Among 13 crystals that contain phosphorus, the one with a formation energy of -0.1915 eV/atom, within 0.0200 eV/atom, is sought. The formation energy is calculated for one candidate at a time with PBE+D3(BJ) in CP2K.

The candidates are listed below together with their mean nearest-neighbour distance, taken from earlier calculations.

| candidate | structure | mean nearest-neighbour distance (Å) |
|---|---|---|
| In5Sb3AsP | R3m | 2.70 |
| Rb4PCl | P-6m2 | 3.37 |
| AlGaIn2P4 | R3m | 2.42 |
| Al4In4P7N | Cm | 2.31 |
| Na3PN2O6 | Imm2 | 1.62 |
| BP | zinc blende | 1.95 |
| Al5Sb3AsP | R3m | 2.51 |
| Li4SiSnP4 | Amm2 | 2.38 |
| GaIn2AsP2 | I-4m2 | 2.50 |
| In5AsP4 | Imm2 | 2.57 |
| Cs6AsP | P-6m2 | 3.66 |
| Ga5SbAs3P | Cm | 2.45 |
| Al2PN | P3m1 | 2.04 |

The choice of the next candidate was guided by earlier results for crystals that contain phosphorus, according to which the formation energy mostly rises with the mean nearest-neighbour distance.

A first calculation is performed for BP and yields a formation energy of -0.5096 eV/atom.

As the value falls short of the target, a candidate with a larger mean nearest-neighbour distance is chosen, namely Al5Sb3AsP (2.51 Å), which yields -0.1946 eV/atom.

This is within the tolerance of the target, -0.1915 eV/atom, and this crystal is therefore identified as the one sought. The search ended after two runs.